The question was which of 11 crystals that contain gallium had a longitudinal speed of sound of 4.854 km/s, within 0.200 km/s. We calculated the longitudinal speed of sound one candidate at a time, with WC in GPAW 26.7.0. We started from earlier results. The table gives the volume per atom for each candidate.

| candidate | structure | volume per atom (Å³) |
|---|---|---|
| GaP | wurtzite | 20.6 |
| LaAlGa | P-6m2 | 24.0 |
| GaB3P4 | P-43m | 13.7 |
| GaAlSb2 | P-4m2 | 28.8 |
| Ga4As3P | Amm2 | 22.4 |
| AlGaTeSeS | Cc | 26.6 |
| GaN | rock salt | 9.6 |
| AlGaB2As4 | P-42m | 18.0 |
| GaBP2 | P-4m2 | 15.7 |
| Ga5As4P | I-4 | 22.5 |
| GaAs | wurtzite | 23.0 |

The choice followed earlier results for crystals that contain gallium. In these, the longitudinal speed of sound was mostly lower where the volume per atom was larger.

The search began with GaB3P4, which gave 9.089 km/s. This was too high. We picked AlGaTeSeS, with a larger volume per atom of 26.6 Å³. The result was 3.435 km/s. We drew a straight line through the last two results. It reached the target at a volume per atom of about 23.4 Å³. The closest remaining candidate was GaAs (23.0 Å³). It gave 4.902 km/s. That result lay within the tolerance. This was the crystal looked for, found after three runs.